We look for the biaxial strain in the (11-20) plane that gives K3I2Cl (P-3m1) a strain normal to the plane of 1.68 %, to within 0.20 %, using MACE-MPA-0 in MACE. The setup allows runs at -2.4, -1.2, +1.2 and +2.4 % and at no other settings.

The run at +2.4 % gives -1.88 %. The current value is too low. Because a crystal that is stretched in a plane usually gets thinner across it, the search continues with +1.2 % and gets -0.97 %. We fit a straight line to the last two runs, which hits the target near -2.3 %. The run at -2.4 %, closest to that, gives 2.09 %. The runs at -2.4 % and +1.2 % enclose the target. At -1.2 %, between the two, we obtain 1.02 %. The available settings offer no match. -2.4 % and -1.2 % are neighbours whose results enclose 1.68 %, and both miss it by more than the tolerance. The nearest is -2.4 %, which gives 2.09 %, and a straight line between the results crosses the target near -1.9 %.

Below, every run from this note appears in the order of execution.

| strain (%) | normal strain (%) |
|---|---|
| 2.4 | -1.88 |
| 1.2 | -0.97 |
| -2.4 | 2.09 |
| -1.2 | 1.02 |